Dependence of the lattice parameter c of Al5Ga3Sb8 (Cm) on the share of Sb replaced by As

At what share of Sb replaced by As does the lattice parameter c of Al5Ga3Sb8 (Cm) come to 7.55 Å, within 0.03 Å? To find out, calculations were run with PBE in VASP. Calculations are available only at the settings 0, 12.5, 62.5, 75 and 100 %.

The search begins at 62.5 %, where the result is 7.26 Å.

Since the result is too low and its dependence on the setting is not yet known, a second calculation is made at 75 %, giving 7.17 Å.

A linear estimate from the last two results places the target near 22 %. The closest setting that can be used is 12.5 %, and it yields 7.55 Å.

This meets the target of 7.55 Å within the tolerance, and the search concludes after three runs.